Search among 12 crystals that contain rubidium for a shear modulus of 15.7 GPa, within 1.0 GPa. Each candidate is calculated separately with PBEsol, using Quantum ESPRESSO 7.5.

Earlier calculations give the mean nearest-neighbour distance for each candidate, as listed below.

```
candidate         structure  mean nearest-neighbour distance (Å)
RbPbBr3    cubic perovskite                                3.167
CsRbPdC2               P3m1                                2.183
RbKNiF6               F-43m                                2.042
Cs2RbCl3              P-3m1                                3.443
CsRbPtI6              F-43m                                2.959
RbNbO3     cubic perovskite                                2.178
RbCuF3     cubic perovskite                                2.195
Rb3NaBr4              Pm-3m                                3.345
RbKF2                P4/mmm                                2.732
RbKCu2O4               Amm2                                2.041
RbH               rock salt                                2.963
CsRbF2               P4/mmm                                2.896
```

In earlier results for crystals that contain rubidium, the mean nearest-neighbour distance and the shear modulus mostly move in opposite directions: a larger mean nearest-neighbour distance, a lower shear modulus. This trend guides the search among the candidates. For CsRbPtI6, the first candidate, the calculated shear modulus is 6.1 GPa. Too low. Next is a crystal with a smaller mean nearest-neighbour distance, namely RbKF2 (2.732 Å), which gives 16.0 GPa. The tolerance is met, and the search ends with this crystal.